Which share of Rb replaced by Cs gives RbGa3 (I-4m2) a mean nearest-neighbour distance of 2.8537 Å, within 0.0020 Å? We address this with PET-OMat-S calculations in UPET. Calculations are available only at 0, 33.3, 66.7 and 100 %.

At 33.3 %, the first calculation yields 2.8698 Å. The first value is too high. To learn which way to move, we run at 100 %. This gives 2.8833 Å. The step moved the value away from the target. A run at 0 %, on the opposite side, returns 2.8525 Å. With this result inside the tolerance, the search stops. Interpolating the runs, we estimate that 2.3 % would give exactly 2.8537 Å.